# A crystal with a set band gap among crystals that contain tellurium

Search over 11 crystals that contain tellurium. Target band gap: 1.28 eV within 0.05 eV. Each candidate is a separate PBE calculation in the unnamed code. Earlier calculations give the formation energy for every candidate. These values are listed here.

| candidate | structure | formation energy (eV/atom) |
|---|---|---|
| CdPb2Te2Se | P-3m1 | -0.4176 |
| Ge2Sb2Te5 | Cm | -0.0660 |
| GaHgTeSe | P4/mmm | -0.1374 |
| Zn2Hg2TeSe2S | R3m | -0.3581 |
| MgZnTe2 | R3m | -0.6547 |
| ZnHg2Te3 | C2 | -0.1816 |
| W2TeO9 | Cm | -1.6696 |
| Zn4Te2SeS | Cm | -0.5817 |
| MgCd4Te4S | Cm | -0.5681 |
| GeTe | R3m | -0.0931 |
| CdHgTeSe | R3m | -0.3616 |

The search relies on earlier results for crystals that contain tellurium. In these, the band gap is mostly smaller where the formation energy is higher.

First: GaHgTeSe. Result: 0.00 eV. The value is too low, so the search moves to a lower formation energy. W2TeO9 has -1.6696 eV/atom, and its result is 1.42 eV. The value is too high, so the search moves to a higher formation energy. MgZnTe2 has -0.6547 eV/atom, and its result is 1.26 eV. This is the crystal the search was for. The search ends.